**A crystal with a given bulk modulus among crystals that contain ruthenium**

Among 9 crystals that contain ruthenium, one with a bulk modulus of 240.39 GPa (tolerance 4.00 GPa) is sought. Each candidate is calculated in turn with PET-MAD-S 1.6 in UPET 0.3.1.

The table lists the volume per atom of every candidate, as known from earlier calculations.

```
candidate           volume per atom (Å³)
LaCd2Ru2B (P4/mmm)                  18.2
AlRu (P2_13)                        13.8
AlRu2W (Heusler)                    14.2
PdRuSiGe (P2_1)                     13.9
RuWO4 (P-42_1m)                     10.9
RuAs2 (Pnnm)                        16.9
RuSi (CsCl type)                    12.4
Ti2NbRu4Mo (Pmmm)                   14.9
RuMoN2 (R-3m)                        9.8
```

For crystals that contain ruthenium, earlier results link a larger volume per atom mostly to a lower bulk modulus. The next candidate is picked accordingly. First: LaCd2Ru2B, giving 128.05 GPa. Below the target, so a smaller volume per atom is needed: RuWO4, at 10.9 Å³, gives 238.90 GPa. This is the crystal sought. The search took two runs.